Adjusting the thickness of a film with (11-20) faces to reach a set minimum direct gap in CdO (wurtzite)

The thickness of a film with (11-20) faces at which the minimum direct gap of CdO (wurtzite) attains 0.93 eV, within 0.03 eV, was located by means of PBEsol+D3 calculations in SIESTA. Runs are available at 3.6, 5.4, 7.2 and 9.1 Å and at no other settings.

We began at 7.2 Å, which yielded 0.82 eV. With the value too low and only one run available, the direction was uncertain, so a second calculation was carried out at 5.4 Å. It gave 0.95 eV. With this value inside the tolerance, the search was concluded.